At what strain along [010] under uniaxial stress does the minimum direct gap of ZrHfTi2O8 (C222) come to 2.24 eV, within 0.01 eV? Calculations with PBE in VASP answer this. The available settings are limited to -3, -1.5, 0, +1.5 and +3 %.

Our first try is at 0 %, which gives 2.21 eV. That is too low, and a single run doesn't tell us which way to go, so a second run is made at +3 %. It gives 2.31 eV. The last two runs, joined by a straight line, put the target at roughly +0.9 %. At +1.5 %, the closest setting to that, the result is 2.26 eV. Here the search finds no suitable setting. Neighbours 0 % and +1.5 % give results on either side of 2.24 eV, and both are outside the tolerance. The best we can do is +1.5 %, at 2.26 eV. Interpolating in a straight line between the two results, the target would be reached at about +0.9 %.

For reference, here are all of these runs again, in the order they were carried out.

```
strain (%)  minimum direct gap (eV)
0                              2.21
3                              2.31
1.5                            2.26
```